Finding the biaxial strain in the (11-20) plane that gives Al4GaInN6 (P3m1) the wanted minimum direct gap

The goal is a minimum direct gap of 2.620 eV for Al4GaInN6 (P3m1), within 0.020 eV. We vary the biaxial strain in the (11-20) plane and calculate each setting with HSE06@PBE in GPAW. We relax the crystal structures with PBEsol before these calculations. We can run the calculations only at 0, +0.8, +1.6 and +2.4 %.

The first run, at +2.4 %, gives 2.253 eV.
Our first run sits at an extreme setting, and its value comes out too low. Only settings on one side remain, so we try +1.6 % next, which gives 2.376 eV.
The linear estimate from the last two runs points to about +0.01 %, so we run the nearest setting, 0 %, and get 2.616 eV.
That hits the target. The search ends at 0 % with 2.616 eV, after three runs.